## HfSn3F10 (Pmmm): setting the volume per atom through the choice of pressure

To find the pressure at which HfSn3F10 (Pmmm) has a volume per atom of 12.399 Å³ (within 0.080 Å³), I ran a series of PBE calculations in VASP. The available settings are limited to 0, 3, 6, 9 and 12 GPa, so the answer has to be taken from among these.

At 9 GPa, the calculation gives 12.748 Å³. Because pressure lowers the volume per atom, and the current value is too high, the appropriate next step is 12 GPa. The run there gives 12.444 Å³. That is close enough to the target of 12.399 Å³, and the search concludes after two runs.